## Choice of biaxial strain in the (111) plane for a target density in SrO (rock salt)

Task: find the biaxial strain in the (111) plane that brings the density of SrO (rock salt) to 5.145 g/cm³ (tolerance 0.007 g/cm³). Method: PBEsol+D3, program: SIESTA 5.4.2. The set of settings for which results can be obtained is limited to -1, -0.5, 0, +0.5 and +1 %.

First run: 0 %, result 5.182 g/cm³.

The value so far is too high. Since stretching a crystal usually lowers its density, the next run uses +0.5 %. It gives 5.149 g/cm³. The result lies within the tolerance, and the search stops here, after two runs.